The volume per atom across crystals that contain cadmium and the search for a target value

Using PBE in the unnamed plane-wave code, we calculate the volume per atom of 16 crystals that contain cadmium one by one until one reaches 15.3 Å³ within 0.5 Å³.

We start from the mean atomic mass, which the table gives for each candidate.

```
candidate    structure  mean atomic mass (u)
CdS5              I4/m                  45.5
Cd6Te           P4/mmm                 114.6
CdHg3Se4         P-43m                 128.8
Cd4O3            P-62m                  71.1
CdHg2O3             C2                  93.6
Mg3CdSe4        I4/mmm                  62.7
Cd3S2             R-3m                  80.3
Be4Cd4Te5O3         P1                  73.2
CdC4             Pm-3m                  32.1
MgCd2O3         Cmc2_1                  49.5
ZnCd2Se2S        P-3m1                  80.0
Cd2C3             R-3m                  52.2
ZnCd2Se2S          R3m                  80.0
Mg3Cd2S5        I4/mmm                  45.8
Be3CdTe4         I-42m                  81.2
ZnCd3Se2S2      Pmn2_1                  78.1
```

The choice follows a trend in earlier results for crystals that contain cadmium: a higher mean atomic mass usually comes with a larger volume per atom.

1. We begin with Be3CdTe4, which gives 25.6 Å³.
2. The result exceeds the target. We therefore pick CdC4, whose mean atomic mass is lower at 32.1 u, and obtain 9.3 Å³.
3. A linear estimate from the last two results suggests a mean atomic mass of about 50.2 u. Among those left, MgCd2O3 is nearest, at 49.5 u. Its result is 15.1 Å³.

The search therefore ends with this crystal after three runs.